The aim was to find the pressure for which the volume per atom of CaSc2NbO6 (R32) equals 12.39 Å³ to within 0.04 Å³. To this end, PBE calculations were run with VASP. Runs are available at 0, 3, 6 and 9 GPa only.

At 0 GPa, a value of 12.73 Å³ was obtained in the first run. So far the result is too high. It is known that pressure lowers the volume per atom. Accordingly, 6 GPa is chosen as the next setting, and 12.10 Å³ is obtained.

A straight line through the last two runs reaches the target at about 3.2 GPa. The nearest available setting, 3 GPa, was used next and gave 12.39 Å³. The tolerance is met, and the search is concluded with three runs in total.